Our target is a density of 10.8 g/cm³, within 0.2 g/cm³, among 14 crystals that contain aluminium. Candidates are calculated one at a time with PET-OMat-S in UPET 0.3.1.

The mean atomic mass of each candidate is already available, as the following table shows.

| candidate | mean atomic mass (u) |
|---|---|
| TiTaAl3Ni3 (R3m) | 61 |
| Al2NiCu (P4/mmm) | 44 |
| Al2In3SbAs4 (R3m) | 82 |
| YAl4N5 (C2/m) | 27 |
| AlHO2 (Pmn2_1) | 15 |
| Hf8Al3Ge (P422) | 132 |
| Al2CoCu (Heusler) | 44 |
| AlFeNiRu (F-43m) | 61 |
| Ce2AlFeO6 (P4/mmm) | 46 |
| Ti2AlW (P4/mmm) | 77 |
| Al6As3P2N (P3m1) | 39 |
| AlGaCu2S4 (I-4) | 44 |
| Sc2AlInN4 (R-3m) | 36 |
| AlPb (R-3m) | 117 |

In earlier results for crystals that contain aluminium, candidates with a higher mean atomic mass mostly also had a higher density, so we let the mean atomic mass steer the search.

We begin with TiTaAl3Ni3, whose density comes out at 7.3 g/cm³.

The result falls short of the target, which points to a higher mean atomic mass. We therefore take AlPb (117 u) and obtain 7.5 g/cm³.

Being below the target, this calls for a candidate with a higher mean atomic mass. Hf8Al3Ge, at 132 u, gives 10.9 g/cm³.

This meets the target of 10.8 g/cm³ within the tolerance, so the search ends with this crystal.